We want to find the biaxial strain in the (001) plane at which AlAsO4 (I-4) has a volume per atom of 16.19 Å³, give or take 0.03 Å³. The runs use PBEsol in VASP 6.6.1. Calculations are possible at -1.6, -0.8, 0, +0.8 and +1.6 %, and at no other settings.

To begin, we calculate at -0.8 %. The result is 16.37 Å³.

The current result is too high. It is known that stretching a crystal usually gives it more volume, so the search continues with -1.6 %. This gives 16.20 Å³.

This meets the target within the tolerance. The search took two runs in total.